Screening crystals with the Heusler structure by maximum zone-centre phonon frequency without LO shift

The task is to find which of 13 crystals with the Heusler structure has a maximum zone-centre phonon frequency without LO shift of 335 cm⁻¹, within 6 cm⁻¹. The maximum zone-centre phonon frequency without LO shift is calculated for one candidate at a time, with PBE in VASP. For each candidate, the volume per atom is known from previous calculations. The table collects these values.

```json
[
  {"candidate": "TiAl2Ag", "volume per atom (Å³)": 16.465},
  {"candidate": "Li2MgPb", "volume per atom (Å³)": 19.869},
  {"candidate": "Al2NiMo", "volume per atom (Å³)": 13.746},
  {"candidate": "Ta2OsMo", "volume per atom (Å³)": 16.445},
  {"candidate": "NbAlFe2", "volume per atom (Å³)": 12.894},
  {"candidate": "AlFe2W", "volume per atom (Å³)": 12.533},
  {"candidate": "TiAl2Co", "volume per atom (Å³)": 13.918},
  {"candidate": "MgInAg2", "volume per atom (Å³)": 19.389},
  {"candidate": "Mg2AgAu", "volume per atom (Å³)": 18.139},
  {"candidate": "LiGa2Ru", "volume per atom (Å³)": 13.961},
  {"candidate": "Ti2NbPt", "volume per atom (Å³)": 16.052},
  {"candidate": "LiGa2Ag", "volume per atom (Å³)": 16.785},
  {"candidate": "Zr2HfZn", "volume per atom (Å³)": 20.421}
]
```

The candidates are crystals with the Heusler structure. For such crystals with the Heusler structure, earlier results link a larger volume per atom with a lower maximum zone-centre phonon frequency without LO shift in most cases. The choice relies on this link.

The first candidate is Ta2OsMo. Its maximum zone-centre phonon frequency without LO shift comes out at 226 cm⁻¹.

That is too low. The next candidate has a smaller volume per atom. It is AlFe2W, with a volume per atom of 12.533 Å³. It gives 340 cm⁻¹.

That is the crystal looked for. No further candidates are needed.